**Among crystals that contain antimony, a crystal with the right degree of spin polarisation near the Fermi level**

One of 10 crystals that contain antimony is wanted with a degree of spin polarisation near the Fermi level of 36.0 %, within 2.0 %. Candidates are calculated one at a time with PBE+D3(BJ), using GPAW. Previous calculations supply the starting point here, namely the volume per atom of each candidate:

| candidate | volume per atom (Å³) |
|---|---|
| VSbSe4 (P2/m) | 22.5 |
| FeSbS4 (P-6m2) | 18.9 |
| VSbP2Cl2 (P-6m2) | 21.8 |
| VSbAs2I2 (P-6m2) | 26.9 |
| Mn2Sb2Te5 (P-3m1) | 27.3 |
| MoSbF (P-6m2) | 18.1 |
| VSbS4 (P3m1) | 19.9 |
| VSbCl8 (Cmmm) | 24.8 |
| VSbTe4 (P-6m2) | 26.5 |
| VBi2SbI2 (P-6m2) | 28.5 |

Earlier results for crystals that contain antimony offer a useful guide: among them, a larger volume per atom mostly goes with a lower degree of spin polarisation near the Fermi level. That pattern shapes the choice of which candidate to try. The search starts with MoSbF, which gives 48.5 %. Being too high, the result points towards a larger volume per atom, so VSbP2Cl2 is tried next. Its volume per atom is 21.8 Å³, and it yields 4.3 %. Joining the last two results with a straight line points to a volume per atom of about 19.1 Å³. Among those still untried, FeSbS4 (18.9 Å³) is nearest, and its result is 35.5 %. The result sits close enough to the target to settle the matter, and the search ends with this crystal after three runs.